## LaYAl2O6 (R32): biaxial strain in the (0001) plane needed for a given density

At which biaxial strain in the (0001) plane does LaYAl2O6 (R32) have a density of 5.921 g/cm³? Tolerance 0.010 g/cm³. Runs use PBEsol in VASP. Settings are limited to -1.6, -0.8, 0, +0.8 and +1.6 %. Other values cannot be run.

Started at 0 %. Result: 5.998 g/cm³. So far the value is too high. We know that stretching a crystal usually lowers its density. That points to +1.6 %, which gives 5.856 g/cm³. A line through the last two points hits the target near +0.87 %. Closest option is +0.8 %. Got 5.926 g/cm³. That is within the tolerance. We stop here.